# Finding the biaxial strain in the (0001) plane that gives WMoTe4 (P-6m2) the wanted in-plane stress

At which biaxial strain in the (0001) plane does the in-plane stress of WMoTe4 (P-6m2) reach −2.7 GPa, within 0.5 GPa? I ran rev-vdW-DF2 calculations in Quantum ESPRESSO 7.5 to find out. The settings we could run are -3, -1.5, +1.5 and +3 %. Nothing in between was computed.

Starting at +1.5 % gives 2.2 GPa.

More stretching needs more tensile stress. Given that the value is too high, −1.5 % is the sensible next setting, and it gives −2.4 GPa. That meets the target of −2.7 GPa within the tolerance. The search is finished.